Finding the number of layers that gives GaSe (P6_3mc) the wanted band gap

The question is simple to state: what number of layers gives GaSe (P6_3mc) a band gap of 1.46 eV, to within 0.05 eV? Calculations with vdW-DF2 in SIESTA provide the answer. All structures come from an earlier relaxation with PBE+D3(BJ). The settings at which I am able to carry out runs are 1, 2, 3 and 4 layers.

I begin at 3 layers, which gives 1.17 eV. Since the result lies below the target and one run says nothing about the direction, I add a run at 2 layers, which gives 1.43 eV. With this I have reached 1.46 eV within the tolerance, after two runs in all.